The search is for a crystal among 11 crystals that contain tin whose formation energy is -2.9989 eV/atom within 0.1000 eV/atom. Calculations with MACE-MPA-0 in MACE 0.3.16 are done for one candidate at a time. The following table lists the previously calculated mean nearest-neighbour distance of each candidate.

```json
[
  {"candidate": "Y2SiSnO7 (Cm)", "mean nearest-neighbour distance (Å)": 1.86},
  {"candidate": "MgAuSn (half-Heusler)", "mean nearest-neighbour distance (Å)": 2.82},
  {"candidate": "SiSn3O8 (P2/m)", "mean nearest-neighbour distance (Å)": 1.95},
  {"candidate": "SrSnO3 (Imma)", "mean nearest-neighbour distance (Å)": 2.17},
  {"candidate": "Cu3Sn (Fm-3m)", "mean nearest-neighbour distance (Å)": 2.66},
  {"candidate": "ZrHf2SnO8 (P1)", "mean nearest-neighbour distance (Å)": 2.06},
  {"candidate": "Al2SnO5 (Cmcm)", "mean nearest-neighbour distance (Å)": 1.90},
  {"candidate": "Ag2Au3Pd4Sn3 (P-3m1)", "mean nearest-neighbour distance (Å)": 2.80},
  {"candidate": "SrSn2Pb (P4/mmm)", "mean nearest-neighbour distance (Å)": 3.49},
  {"candidate": "SnPb2Se2S (Immm)", "mean nearest-neighbour distance (Å)": 3.02},
  {"candidate": "Zn5SnSe3S3 (P3m1)", "mean nearest-neighbour distance (Å)": 2.44}
]
```

The choice was guided by a trend seen in earlier results for crystals that contain tin: a larger mean nearest-neighbour distance mostly comes with a higher formation energy. The first candidate is Cu3Sn, for which a formation energy of 0.0559 eV/atom is obtained. This is too high, so a crystal with a smaller mean nearest-neighbour distance is taken next: Al2SnO5, with a mean nearest-neighbour distance of 1.90 Å. It gives -2.6007 eV/atom. To bring the result down, Y2SiSnO7 was tried, having a smaller mean nearest-neighbour distance of 1.86 Å. It gives -2.9680 eV/atom. The result lies within tolerance, so this is the crystal being searched for.